**Finding a crystal with a given transverse speed of sound among crystals of two elements**

We are looking for a transverse speed of sound of 2.86 km/s, within 0.06 km/s, among 11 crystals of two elements. The transverse speed of sound is calculated for one crystal at a time, with MACE-MPA-0 in MACE. The table below lists the volume per atom of each candidate, known from earlier calculations.

| candidate | volume per atom (Å³) |
|---|---|
| NiTc3 (Cu3Au type) | 13.51 |
| Co2Cu (I4/mmm) | 11.34 |
| YAg (CsCl type) | 24.38 |
| NiCu (P4/mmm) | 11.47 |
| PdIr3 (Cu3Au type) | 14.51 |
| RuGe (CsCl type) | 13.84 |
| GeSe (R3m) | 23.51 |
| Pd3Pt (Cu3Au type) | 15.42 |
| CoPt (C2/m) | 13.48 |
| ErLu (WC type) | 29.83 |
| Co3Pd (C2/m) | 12.21 |

To choose the next candidate, we use a trend from earlier results for crystals of two elements: where the volume per atom is larger, the transverse speed of sound is mostly lower.

As a first try we take GeSe. The calculated transverse speed of sound is 1.67 km/s. This is too low, so a crystal with a smaller volume per atom is chosen next: Co2Cu, with a volume per atom of 11.34 Å³. It gives 3.02 km/s. A linear estimate from the last two results suggests a volume per atom of roughly 12.78 Å³. We take Co3Pd, whose volume per atom of 12.21 Å³ is nearest, and get 3.11 km/s. This time the rule of thumb failed: Co3Pd took us further from the target. The volume per atom alone does not decide the outcome. Since the result exceeds the target, the next candidate has a larger volume per atom. This is PdIr3 (14.51 Å³), which gives 2.83 km/s. This crystal fits the target, and the search is done.